Finding the biaxial strain in the (001) plane that sets the Fermi velocity of HfN (rock salt)

This search looks for the biaxial strain in the (001) plane at which the Fermi velocity of HfN (rock salt) comes to 10.78 ×10⁵ m/s, within 0.03 ×10⁵ m/s. Each run uses PBE in GPAW. Only the values -3, -1.5, 0, +1.5 and +3 % can be sampled in the calculations.

The first run, at 0 %, gives 10.65 ×10⁵ m/s. Too low so far. To find the direction, a second run is made at -3 %, giving 10.85 ×10⁵ m/s. A straight line through the last two runs reaches the target at about -1.9 %. The nearest available setting is -1.5 %, which gives 10.78 ×10⁵ m/s. This value is close enough to the target. The search is complete after three runs.

For reference, every run is listed below in the order it was made.

| strain (%) | mean Fermi velocity (×10⁵ m/s) |
|---|---|
| 0 | 10.65 |
| -3 | 10.85 |
| -1.5 | 10.78 |